The aim is to find the biaxial strain in the (001) plane that brings the band gap of CsLiH4SO5 (Cm) to 5.99 eV, within 0.03 eV. Each run is an HSE06@PBE calculation in GPAW. Structural relaxation was done beforehand, with PBE. For reference, the available settings are -3, -1.5, 0, +1.5 and +3 %, and no others.

The first run, at 0 %, gives 5.73 eV. The first value falls short of the target. A second run at +1.5 % shows the direction of change and gives 5.57 eV. A linear estimate from the last two runs puts the target near -2.4 %. The closest setting that can be used is -3 %, and it gives 6.00 eV. The value is now close enough to 5.99 eV, and the search ends after three runs.